Volume per atom of CoPd (R-3m) as a function of strain along [0001] under uniaxial stress

The aim here is to find the strain along [0001] under uniaxial stress at which CoPd (R-3m) has a volume per atom of 12.74 Å³, within 0.01 Å³. The volume per atom was calculated with PBEsol in GPAW 26.7.0. The setting can take only the values -1.5, -1, -0.5 and 0 %, and no other values were available for the calculations.

At 0 %, the first calculation yields 12.81 Å³.
At this point the value is too high. It is known that stretching a crystal usually gives it more volume. Following this, we chose -1 %, which gives 12.74 Å³.
The result falls within the tolerance, which completes the search after two runs.